Which biaxial strain in the (0001) plane gives Sc2GaInO6 (R3) a volume per atom of 11.886 Å³? The tolerance is 0.010 Å³. Runs with MACE-MPA-0 in MACE 0.3.16 settle this. Only the settings 0, +0.5, +1 and +1.5 % are available for runs.

The search starts at 0 %. The value there is 11.811 Å³. The value so far is too low. It is known that stretching a crystal usually gives it more volume. The next setting is chosen on the side this points to. That setting is +1 %. It gives 11.950 Å³. The last two runs define a straight line. It meets the target at about +0.54 %. At +0.5 %, the nearest setting, the value is 11.881 Å³. This lies within the tolerance, and the search ends.

The table below lists all runs in the order in which they were made.

```
strain (%)  volume per atom (Å³)
0                         11.811
1                         11.950
0.5                       11.881
```